### Picking a crystal by density of states near the Fermi level from crystals that contain tantalum

Among 16 crystals that contain tantalum, I want the one whose density of states near the Fermi level comes to 0.58 states/eV per atom within 0.03 states/eV per atom. The density of states near the Fermi level is calculated with rev-vdW-DF2 in VASP, candidate by candidate. From earlier calculations I already have the volume per atom of each candidate:

| candidate | structure | volume per atom (Å³) |
|---|---|---|
| TaMoSnSe6 | P3m1 | 22.69 |
| TaMoSe3S | P3m1 | 20.58 |
| TiTaTe2Se2 | P3m1 | 24.75 |
| TaSbS4 | P-6m2 | 20.98 |
| TaFeTe2S2 | P-6m2 | 20.85 |
| TaWP2I2 | P-6m2 | 21.29 |
| TaRuPb2O6 | Pmm2 | 13.04 |
| TaSnTe3Se | P3m1 | 28.10 |
| TaB | rock salt | 12.06 |
| TaPt2Se6 | P-3m1 | 21.86 |
| Ta3VC4 | Pm-3m | 10.70 |
| TaS2 | R-3m | 19.61 |
| TaSi4SnC4 | R3m | 12.79 |
| TaP | WC type | 15.80 |
| TaMoS4 | P-6m2 | 18.62 |
| TaWO4 | I-4m2 | 11.35 |

Earlier results for crystals that contain tantalum show that those with a larger volume per atom mostly have a higher density of states near the Fermi level. I use this to choose the next candidate. I begin with TaWP2I2 and get 0.83 states/eV per atom. That is above the target. I move to a smaller volume per atom and take TaP (15.80 Å³), which gives 0.15 states/eV per atom. Linear estimate: a volume per atom of about 19.27 Å³. Among the remaining crystals TaS2 comes closest at 19.61 Å³. It gives 0.49 states/eV per atom. Taking the last two results as a straight line, the target lies at a volume per atom near 20.62 Å³, so I calculate TaMoSe3S (20.58 Å³) next: 0.44 states/eV per atom. Against the rule of thumb, TaMoSe3S takes me further from the target. The volume per atom alone does not decide it, and I go on. Since the value is too low, I pick TaSbS4, whose volume per atom is larger at 20.98 Å³. Result: 0.58 states/eV per atom. This is the crystal sought. Search finished after five runs.